Question: at what pressure does the density of K2SeBr6 (Fm-3m) reach 4.15 g/cm³, within 0.02 g/cm³? I answered this with r2SCAN calculations in VASP. There are no runs outside 0, 1, 2 and 3 GPa, so intermediate settings cannot be checked.

At 0 GPa the result is 3.67 g/cm³.

The last value is too low, and pressure raises the density. The next setting is therefore 2 GPa, with a result of 4.03 g/cm³.

The last two runs, joined by a straight line, reach the target at roughly 2.7 GPa. At 3 GPa, the nearest possible setting, the result is 4.16 g/cm³.

The target was 4.15 g/cm³, and this result is within the tolerance, which ends the search.